To find the share of P replaced by As for which the lattice parameter c of BeSiP2 (R3m) equals 18.49 Å within 0.04 Å, we run a series of vdW-DF-cx calculations in SIESTA 5.4.2. Runs are only possible at the following settings: 0, 25, 75 and 100 %.

Our first run is at 25 % and gives 17.86 Å. This is too low, and a single run does not show which way to go, so a second run follows at 0 %. It gives 17.73 Å. The result went in the wrong direction. A run at 75 %, on the other side, gives 18.25 Å. The step helped, though not enough. Continuing to 100 % gives 18.50 Å. This is close enough to the target of 18.49 Å, within the tolerance, and the search ends after four runs.